Goal: an effective electron mass of 0.084 mₑ, to within 0.010 mₑ. The candidates are 10 crystals that contain selenium. PBE calculations in Quantum ESPRESSO are run for one at a time.

We start from earlier calculations. They give the following band gap for the candidates.

\begin{tabular}{lrr}
\hline
candidate & structure & band gap (eV) \\
\hline
Zn3Cd3Se5S & P3m1 & 0.62 \\
Mg4TeSe2S & I-42m & 2.39 \\
MgPbTeSe & R3m & 0.53 \\
Zn5Se3S2 & I-4m2 & 1.41 \\
AlAgTeSe & Cc & 1.00 \\
Cd6TeSe2S3 & P31m & 0.48 \\
NaYSe2 & R-3m & 1.88 \\
BaSrSeO & P4/mmm & 1.70 \\
Ga4TeSeS2 & Pm & 1.02 \\
ZnCd2TeSe2 & P3m1 & 0.47 \\
\hline
\end{tabular}

For crystals that contain selenium, earlier results help. When the band gap is larger, the effective electron mass is mostly larger as well. The choice follows this trend.

1. The search begins with Mg4TeSe2S. It gives 0.202 mₑ.
2. The value is above the target. Next is NaYSe2, with a smaller band gap of 1.88 eV. It gives 0.530 mₑ.
3. The result for NaYSe2 moved away from the target. The rule of thumb failed here. Band gap is not all that counts. The search goes on. Since the value exceeds the target, we pick ZnCd2TeSe2, with a smaller band gap of 0.47 eV. Its result is 0.056 mₑ.
4. Draw a straight line through the last two results. It reaches the target near a band gap of 0.55 eV. The closest remaining candidate is MgPbTeSe (0.53 eV), which gives 0.225 mₑ.
5. Above target, so the search turns to a smaller band gap. Cd6TeSe2S3 has 0.48 eV and gives 0.076 mₑ.

The result matches 0.084 mₑ within the tolerance. The search among the crystals stops here.